We want the biaxial strain in the (001) plane at which TiTa2VC4 (P2/m) has a volume per atom of 10.395 Å³, to within 0.020 Å³. To find it we run PBE in CP2K 2026.2 at several settings. Runs are possible only at 0, +1, +2 and +3 %.

We start at +2 % and get 10.689 Å³. Our last value was too high, and since stretching a crystal usually gives it more volume, we know where to look next. The run at 0 % gives 10.394 Å³. That meets the target of 10.395 Å³ within the tolerance, so no further runs are needed. Interpolation between our runs puts the exact value of 10.395 Å³ at roughly +0.01 %.